I want to know at which pressure the change in volume per atom of SnAs (rock salt) reaches -2.71 %, within 0.20 %. I answer this with PBEsol calculations in Quantum ESPRESSO. The available runs cover 1, 2, 3 and 4 GPa and nothing in between.

The run at 4 GPa comes out at -4.76 %. My first run used a setting at one end of the available range, and the value came out too low. That left only the settings on one side. I ran 2 GPa next, and it gave -2.67 %. That is close enough, so no further runs were needed. By interpolation between runs, the value would be exactly -2.71 % at about 2.04 GPa.